We want to find the biaxial strain in the (100) plane that brings the minimum direct gap of ZnSiAs2 (I-42d) to 1.586 eV, give or take 0.010 eV, using mBJ in VASP 6.6.1. All calculations start from structures relaxed earlier with PBEsol. Runs can be done at -3, -2, -1 and 0 %, but not at any setting in between or beyond.

We start at 0 % and get 1.765 eV. Starting at one end of the range gave a value above what we want. From here the search can only go one way, so we try −1 %. The result is 1.674 eV. From a straight line through the two latest results, the target should be reached at about −2.0 %. Running at −2 %, the nearest option, gives 1.580 eV. That meets the target of 1.586 eV. The search is complete after three runs.